Adjustment of the density of GaIn3Se2S2 (P3m1) by variation of the biaxial strain in the (0001) plane

This page records a search for the biaxial strain in the (0001) plane that gives GaIn3Se2S2 (P3m1) a density of 5.26 g/cm³, within 0.01 g/cm³. All runs were made with PBE+D3(BJ) in GPAW 26.7.0. No settings other than -3.6, -2.4, -1.2 and 0 % are accessible for the runs.

At 0 %, a value of 4.99 g/cm³ is found in the first run. Because stretching a crystal usually lowers its density, a value that is too low indicates on which side the next setting should lie. The setting −2.4 % was taken and yielded 5.16 g/cm³. The linear estimate from the last two runs is about −3.8 %. At −3.6 %, the closest setting available, 5.26 g/cm³ is obtained. With this, the target of 5.26 g/cm³ is met within the tolerance, and the search is ended.